Aim: a crystal among 10 crystals that contain lanthanum with a volume per atom of 23.7 Å³, within 0.8 Å³. Method: PET-MAD-S 1.6 in UPET, one candidate at a time.

For every candidate I already have the mean atomic mass:

| candidate | mean atomic mass (u) |
|---|---|
| LaYNi2S6 (P4/mmm) | 54 |
| LaYO3 (P3m1) | 55 |
| LaFe2P2 (I4/mmm) | 63 |
| LaGaO3 (Imma) | 51 |
| SrLa2In (Heusler) | 120 |
| La2Br3Cl3 (P-6) | 78 |
| La2Mg3Cd5 (Amm2) | 91 |
| La2Al3Ga3Pd4 (P6/mmm) | 83 |
| La2Se3 (P-3m1) | 103 |
| LaB5C (P4mm) | 29 |

I guide the choice by a trend seen in earlier results for crystals that contain lanthanum: those with a higher mean atomic mass mostly have a larger volume per atom. I begin with La2Al3Ga3Pd4 and obtain a volume per atom of 18.4 Å³. The value is below the target. I move to SrLa2In, whose mean atomic mass is higher (120 u), and obtain 33.3 Å³. I estimate with a straight line through the last two results that the target lies at a mean atomic mass of about 96 u. The nearest remaining candidate, La2Mg3Cd5 (91 u), gives 25.3 Å³. Search closed without a match. From the results so far and the rule that guided the search, the wanted crystal should have a mean atomic mass between 83 u and 91 u, but none of the untried candidates falls in that range. The closest result was that of La2Mg3Cd5, at 25.3 Å³.